We want to find, among 11 crystals that contain germanium, one whose volume per atom is 15.634 Å³ to within 0.700 Å³. Each candidate is calculated in turn with rev-vdW-DF2 in CP2K.

We already have the mean atomic mass for all candidates, and it is listed here.

| candidate | structure | mean atomic mass (u) |
|---|---|---|
| Si4Ge2PbC3 | R3m | 50.08 |
| Pt2SiGe | Pmc2_1 | 122.72 |
| Ta2Mo2Si7Ge | P4mm | 68.59 |
| Ti4PdPt3Ge4 | P-43m | 97.80 |
| GeBi4Te7 | P-3m1 | 150.15 |
| Si2GeSn | Cm | 61.88 |
| GeBiSbS4 | R3m | 75.94 |
| GeSn3O8 | P2 | 46.40 |
| Ti2PdPtGe2 | P-4m2 | 90.42 |
| GeSb2Te2Se2 | R3m | 104.18 |
| Ge3N4 | P6_3/m | 39.13 |

The choice is guided by a pattern seen in earlier results for crystals that contain germanium: a higher mean atomic mass mostly comes with a larger volume per atom.

1. Starting with Ti4PdPt3Ge4, the volume per atom is 17.794 Å³.
2. Because the result is too high, we choose Ti2PdPtGe2 next, whose mean atomic mass of 90.42 u is lower. Its value is 17.728 Å³.
3. That is too high, so a crystal with a lower mean atomic mass is next: GeBiSbS4, whose mean atomic mass is 75.94 u. It gives 24.178 Å³.
4. For GeBiSbS4 the result went away from the target despite its mean atomic mass, a reminder that the rule of thumb is only rough. The search continues. Because the result is too high, we choose Ge3N4 next, whose mean atomic mass of 39.13 u is lower. Its value is 12.805 Å³.
5. A linear estimate based on the last two results points to a mean atomic mass of about 48.29 u. Among the candidates still open, Si4Ge2PbC3 (50.08 u) is nearest, giving 15.589 Å³.

This crystal therefore fulfils the search, which ends after five runs.